At which share of As replaced by P does the lattice parameter a of Ga3CuAs2Te2 (P-4m2) reach 4.0164 Å, within 0.0050 Å? Calculations with PBEsol in VASP answer this. Runs are possible only at 0, 25, 50, 75 and 100 %.

The first run is at 0 %. It gives 4.1081 Å. Run one used an end setting and came out too high. That leaves settings on one side only. Next is 50 %, which gives 4.0606 Å.

A linear estimate from the last two runs gives about 97 %. The closest setting we can use is 100 %. The result is 4.0138 Å. This meets the target. At 100 % the value is 4.0138 Å.